## Screening crystals that contain scandium for a target effective hole mass

Calculations with r2SCAN in GPAW 26.7.0 are carried out on 12 crystals that contain scandium, one at a time, to find one with an effective hole mass of 1.127 mₑ, within 0.050 mₑ. The crystal structures used in these calculations had previously been relaxed with PBEsol.

The following table gives the band gap of each candidate, taken from previous calculations.

| candidate | structure | band gap (eV) |
|---|---|---|
| ScAl2InO6 | P-3m1 | 3.628 |
| YScAlN3 | P3m1 | 0.730 |
| Sc5AlN6 | Cm | 1.095 |
| LuScO3 | P3m1 | 4.055 |
| YScN2 | P4/mmm | 0.402 |
| Sc2GaBN4 | Pm | 2.260 |
| ScAlInN3 | P3m1 | 2.142 |
| LaScO3 | P3m1 | 4.003 |
| ScAlO3 | R3c | 5.294 |
| Sc2GaN3 | P-3m1 | 1.181 |
| ScNiSb | half-Heusler | 0.371 |
| YScGaN3 | P3m1 | 1.192 |

The selection of candidates is guided by earlier results for crystals that contain scandium, in which a larger band gap mostly goes with a larger effective hole mass.

For YScGaN3, the first crystal considered, the calculation gives 0.680 mₑ. The value lies below the target. The search therefore moves to Sc2GaBN4, whose band gap of 2.260 eV is larger, and obtains 1.085 mₑ. The calculation for Sc2GaBN4 yields 1.085 mₑ, which is within the tolerance. This concludes the search after two runs.